Using Stillinger-Weber in LAMMPS 22 Jul 2025, we looked for the biaxial strain in the (0001) plane at which the density of CdTe (P3_121) equals 6.09 g/cm³ to within 0.01 g/cm³. Runs are only possible at the following settings: -1.5, -0.75, 0, +0.75 and +1.5 %.

The search begins at +1.5 %, where the value is 6.04 g/cm³.

Our current value is too low. Physics points the way here: stretching a crystal usually lowers its density. Following that, we moved to +0.75 % and obtained 6.09 g/cm³.

That is close enough to the target of 6.09 g/cm³, and no further runs are needed.